The pressure is sought at which the band gap of ZnCd2SeS2 (P3m1) reaches 1.148 eV, within 0.005 eV. This is answered by calculations with r2SCAN in VASP 6.6.1. Available settings: 0, 1.5, 3, 4.5 and 6 GPa. No other settings can be run.

First, 6 GPa is tried. It gives 1.214 eV. Too high a value was returned by the first run. That run had been made at an extreme setting. For this reason the remaining candidates all lie on one side, and 3 GPa is taken next. The result is 1.172 eV. The target is placed at about 1.3 GPa by a straight line through the last two runs. The run at 1.5 GPa, the nearest setting, gives 1.146 eV. This is within the tolerance, and the search ends.